**Selecting from crystals of the CsCl type by longitudinal speed of sound**

Aim of this series: pick out, from 10 crystals of the CsCl type, a crystal with a longitudinal speed of sound of 4.973 km/s within 0.200 km/s, calculating one candidate at a time with PBEsol in GPAW. For each candidate the mean nearest-neighbour distance had been calculated before. The table gives these values.

| candidate | mean nearest-neighbour distance (Å) |
|---|---|
| TiFe | 2.529 |
| PtBi | 3.002 |
| TiRu | 2.638 |
| SrTl | 3.480 |
| AlNi | 2.483 |
| YCu | 2.969 |
| YAu | 3.076 |
| BaHg | 3.558 |
| ZrRu | 2.797 |
| WMo | 2.720 |

Previous results for crystals of the CsCl type had shown that the longitudinal speed of sound was mostly lower where the mean nearest-neighbour distance was larger. This was used to pick candidates.

A first calculation on PtBi gave a longitudinal speed of sound of 3.148 km/s.

To bring the value up toward the target, a smaller mean nearest-neighbour distance was tried: TiRu, at 2.638 Å, which gave 6.675 km/s.

From a straight line through the last two points, the target lay at a mean nearest-neighbour distance of about 2.814 Å. ZrRu, at 2.797 Å, was the closest match left, and it gave 5.732 km/s.

A straight line through the last two results put the target at a mean nearest-neighbour distance of about 2.925 Å. Of those left, YCu came nearest (2.969 Å) and gave 4.523 km/s.

Stopped the search after four runs. The results and the search rule placed the mean nearest-neighbour distance of the wanted crystal between 2.797 Å and 2.969 Å. No remaining candidate had a mean nearest-neighbour distance in that range. The closest was YCu, with 4.523 km/s.